Finding the pressure at which PbS (rock salt) attains a chosen band gap

I sought the pressure at which the band gap of PbS (rock salt) reaches 0.83 eV within 0.02 eV, using r2SCAN calculations in the unnamed plane-wave code. Calculations can be carried out only at the following settings: -2, -1, 0, 0.9, 2.1, 4.5, 9 and 22.5 GPa.

The initial calculation at 0 GPa resulted in 0.69 eV. The result is too low, but one point cannot show the direction of change, so I added a run at 4.5 GPa. This gave 0.42 eV. The last two runs, joined by a straight line, point to about −2.33 GPa. At −2 GPa, the closest available setting, I obtained 0.82 eV. With this value inside the tolerance, I stopped the search after three runs in total.